Screening films that contain silicon by ionisation energy

This section searches 10 films that contain silicon for an ionisation energy of 4.561 eV within 0.100 eV. Each candidate is calculated in turn with LDA in SIESTA. The calculations start from crystal structures relaxed with PBEsol. Previous calculations already determine the band gap for every candidate, which the table summarises.

| candidate | crystal structure | film | band gap (eV) |
|---|---|---|---|
| Y2Si2O7(110) | C2/m | 5.4 Å | 3.70 |
| SiSn(010) | Amm2 | 12.7 Å, H-capped | 0.87 |
| Si3Ge2Sn(100) | Imm2 | 6.0 Å, H-capped | 1.06 |
| SiGe(001) | C2/c | 8.3 Å, H-capped | 1.42 |
| CsKSiF6(110) | F-43m | 9.1 Å | 6.82 |
| Ca2Si2As3Br3(010) | Cm | 8.2 Å | 1.12 |
| MgSiO3(100) | C2/m | 10.3 Å | 3.03 |
| CdCu2SiTe4(100) | I-42m | 15.2 Å | 0.55 |
| SiGe3(10-11) | R-3m | 6.8 Å, H-capped | 1.26 |
| HfSiO4(110) | I4_1/amd | 4.6 Å | 3.89 |

For films that contain silicon, earlier results link a larger band gap to a mostly higher ionisation energy, and the search relies on this link.

We begin with MgSiO3(100), which gives 6.763 eV.

This is too high, so we turn to a crystal with a smaller band gap: SiSn(010), with 0.87 eV, which gives 4.519 eV.

This crystal meets the target of 4.561 eV, and the search stops.